### Setting the density of states near the Fermi level of FePt (P4/mmm) by thickness of a film with (101) faces

At what thickness of a film with (101) faces does the density of states near the Fermi level of FePt (P4/mmm) reach 0.900 states/eV per atom, within 0.003 states/eV per atom? Calculations with PBE in GPAW 26.7.0 answer this. PBEsol was used for the relaxation that preceded these calculations. The choice of setting is limited to 4.4, 6.5, 8.7 and 10.9 Å.

At 4.4 Å, the result is 0.992 states/eV per atom.

The value from the first run is too high. That run used an extreme setting, so every remaining setting lies on one side. We try 8.7 Å next and get 0.901 states/eV per atom. This is within the tolerance. The search ends.